For SrSe (rock salt), the strain along [001] under uniaxial stress giving a transverse strain of -0.15 % within 0.03 % is searched for, using PBEsol as implemented in Quantum ESPRESSO. The settings considered here are restricted to -2.4, -1.2, +1.2 and +2.4 %.

At +2.4 %, a value of -0.28 % is obtained. It is known that a crystal that is stretched in one direction usually shrinks across it. With the current value too low, the calculation was therefore repeated at +1.2 %, which yielded -0.14 %. The result is therefore sufficiently close to the target of -0.15 %, and no further runs were needed. Exactly -0.15 % is estimated, by interpolation between the runs, to lie at about +1.29 %.